Locating a chosen maximum zone-centre phonon frequency without LO shift within crystals of space group P2/m

Among 8 crystals of space group P2/m, I searched for one whose maximum zone-centre phonon frequency without LO shift equals 562.7 cm⁻¹ to within 20.0 cm⁻¹, using PET-MAD-S 1.6 calculations in UPET 0.3.1, one candidate at a time. For reference, the candidates and their volume per atom, known from earlier calculations, are:

| candidate | volume per atom (Å³) |
|---|---|
| Hf3Ti3CN5 | 10.788 |
| SiGe2SnO8 | 9.591 |
| Al5Cu | 14.999 |
| BaSiF6 | 13.689 |
| Nb3WO8 | 11.576 |
| HfTiRu2O8 | 11.051 |
| Ti2NbSi2Ge | 15.508 |
| AlSbP2F2 | 19.169 |

For crystals of space group P2/m, earlier calculations show that the maximum zone-centre phonon frequency without LO shift mostly falls as the volume per atom rises: a larger volume per atom usually comes with a lower maximum zone-centre phonon frequency without LO shift. This guided my choice.

1. Starting with Ti2NbSi2Ge, I obtain 374.1 cm⁻¹.
2. The value is below the target. Moving to a smaller volume per atom, I calculated BaSiF6, whose volume per atom is 13.689 Å³, and found 935.5 cm⁻¹.
3. The last two results, joined by a straight line, point to a volume per atom of about 14.897 Å³. Among those left, Al5Cu is closest, at 14.999 Å³. It yields 377.4 cm⁻¹.

The closest value I obtained was 377.4 cm⁻¹, for Al5Cu. Taken together with the rule used to guide the search, the results so far place the volume per atom of the wanted crystal between 13.689 Å³ and 14.999 Å³. Because none of the remaining untried candidates lies in that window, the search ends here without a match.